To find a surface energy of 0.96 J/m², within 0.08 J/m², among 11 films with (10-10) faces that contain phosphorus, we evaluate the candidates one at a time with PET-OMat-S in UPET.

For each candidate, earlier calculations already provide the mean nearest-neighbour distance. The following table summarises these values.

| candidate | crystal structure | film | mean nearest-neighbour distance (Å) |
|---|---|---|---|
| VP(10-10) | NiAs type | 10.9 Å | 2.348 |
| Ni3Mo2P(10-10) | P6_3/mmc | 4.1 Å | 2.328 |
| RuMoP(10-10) | P-62m | 10.5 Å | 2.356 |
| K3P(10-10) | P6_3/mmc | 9.9 Å | 3.131 |
| NiMoP2(10-10) | P6_3/mmc | 5.8 Å | 2.300 |
| Al3In3SbAs3P2(10-10) | P31m | 18.6 Å | 2.491 |
| Al3Ga3Sb3As2P(10-10) | P31m | 18.8 Å | 2.496 |
| Mn2P(10-10) | P-62m | 5.2 Å | 2.301 |
| Ga5InAs3P3(10-10) | P31m | 18.1 Å | 2.420 |
| AlP(10-10) | NiAs type | 18.6 Å | 2.501 |
| Ta2NbP3(10-10) | P-62m | 4.9 Å | 2.497 |

Earlier results for films with (10-10) faces that contain phosphorus show that those with a larger mean nearest-neighbour distance mostly have a lower surface energy, and this guides the choice of the next candidate.

For the first candidate, VP(10-10), the calculation gives 1.59 J/m².

Too high, so we pick a crystal with a larger mean nearest-neighbour distance. The choice is AlP(10-10), at 2.501 Å, which gives 0.90 J/m².

This crystal fits the target of 0.96 J/m², and the search concludes after two runs in total.